The goal is the pressure at which FeSbO2F2 (C2/c) has a density of 5.82 g/cm³, to within 0.03 g/cm³. Runs use PBEsol in Quantum ESPRESSO 7.5. Runs are restricted to 0, 2, 4, 6 and 8 GPa, and no other settings can be requested.

We start at 4 GPa and obtain 5.56 g/cm³. The value so far is too low. Since pressure raises the density, the next setting is 6 GPa, which gives 5.70 g/cm³. From a linear estimate the target lies at about 7.7 GPa. Running at the nearest setting, 8 GPa, yields 5.82 g/cm³. This is within the tolerance, so the search ends.